**In search of the right share of Ir replaced by Cu: the density of Ir (fcc)**

For Ir (fcc), I searched for the share of Ir replaced by Cu that sets its density to 16.6 g/cm³, within 0.7 g/cm³, using r2SCAN in GPAW 26.7.0. I could only run the calculations at 0, 25, 50, 75 and 100 %, so the answer has to come from those settings.

My first run, at 25 %, gives 19.3 g/cm³.

Too high, but a single run does not show which way the value moves. A second run at 75 % gives 12.9 g/cm³.

Fitting a straight line to the last two runs points to about 46 %. The nearest setting, 50 %, gives 16.2 g/cm³.

That result lies within the tolerance, so three runs were all it took.